The question is which strain along [11-20] under uniaxial stress brings the volume per atom of GaAlP2 (P3m1) to 20.07 Å³, within 0.02 Å³. Calculations with PBEsol in the unnamed plane-wave code answer it. The set of possible settings is limited to -3, -2, -1 and 0 %.

The search starts at 0 %. The result is 20.30 Å³. The value so far is too high. It is known that stretching a crystal usually gives it more volume. This points to −1 %. The run there gave 20.19 Å³. Fitting a straight line to the last two points puts the target at about −2.1 %. The run at −2 %, the nearest option, gives 20.08 Å³. This is within the tolerance. The search ends.

The runs are collected below. They are listed in the order they were carried out.

| strain (%) | volume per atom (Å³) |
|---|---|
| 0 | 20.30 |
| −1 | 20.19 |
| −2 | 20.08 |